Which of 9 crystals that contain strontium has a band gap of 1.186 eV, within 0.090 eV? The band gap is calculated with r2SCAN+rVV10 in VASP, one candidate at a time. Geometries come from a prior relaxation with HSE06. The mean atomic mass of each candidate is already known:

| candidate | structure | mean atomic mass (u) |
|---|---|---|
| SrCaO2 | P-3m1 | 40 |
| Sr2MgSb2 | Cmc2_1 | 89 |
| BaSr3O4 | Pm-3m | 58 |
| SrTiO3 | I4/mcm | 37 |
| SrPbO2 | P-3m1 | 82 |
| Sr3NiO4 | Pm-3m | 48 |
| BaSrO2 | P-3m1 | 64 |
| Sr3CaO4 | Pm-3m | 46 |
| Sr3PbO4 | Pm-3m | 67 |

For crystals that contain strontium, earlier results link a higher mean atomic mass to a smaller band gap in most cases. The choice follows this rule.

Sr3CaO4 is calculated first and gives 3.744 eV. This is too high, so the next candidate has a higher mean atomic mass: Sr2MgSb2, with 89 u. It gives 1.211 eV. That is close enough to the target, and this crystal is the one looked for.